For Al3CoNi (Imm2), the mean nearest-neighbour distance depends on biaxial strain in the (100) plane. The aim is a value of 2.3803 Å, within 0.0020 Å. The calculations are done with r2SCAN in VASP. The settings at which a calculation may be performed are restricted to -1, -0.5, 0, +0.5 and +1 %.

The first run is at 0 %. It gives 2.3979 Å.

So far the result was too high. It is known that stretching a crystal usually moves its atoms apart. That pointed to -0.5 % as the next setting. The run gave 2.3895 Å.

The last two runs give a straight line. That line hits the target at roughly -1.05 %. So the next run is at -1 %. It yields 2.3810 Å.

The target is met within the tolerance. That ends the search after three runs.